**Density of AlWN2 (P3m1) as a function of biaxial strain in the (0001) plane**

Target: density of AlWN2 (P3m1) equal to 9.14 g/cm³ (tolerance 0.02 g/cm³). Varied: biaxial strain in the (0001) plane. Method: PBEsol, GPAW 26.7.0. No runs are provided outside the set -1.2, 0, +1.2 and +2.4 %.

The first run, at 0 %, gives 8.97 g/cm³. Value so far: too low. Physically, stretching a crystal usually lowers its density. The search therefore moves to −1.2 %, with the result 9.13 g/cm³. That lies within the tolerance, so no further runs are made.